At which biaxial strain in its plane does the mean nearest-neighbour distance of Hf2TeSeS2 (single layer) reach 2.6124 Å? We allow a tolerance of 0.0020 Å and find the answer with PBEsol calculations in Quantum ESPRESSO 7.5. The settings available to us are limited to -2.4, -1.2, 0, +1.2 and +2.4 %, so the search has to stay within these values.

Our first calculation is at 0 %, and the result is 2.5997 Å. The value so far is too low. We know that stretching a crystal usually moves its atoms apart, so the next setting should lie on the side this points to. We try +1.2 %, which gives 2.6089 Å. That step helped, but the target is still ahead. We continue in the same direction to +2.4 %, which gives 2.6178 Å. The search ends without a matching setting. The target of 2.6124 Å lies between the results for +1.2 % and +2.4 %, which are neighbouring settings, but neither result is within the tolerance. The closer of the two is +1.2 %, with 2.6089 Å. A straight line between the two results would reach the target at about +1.7 %.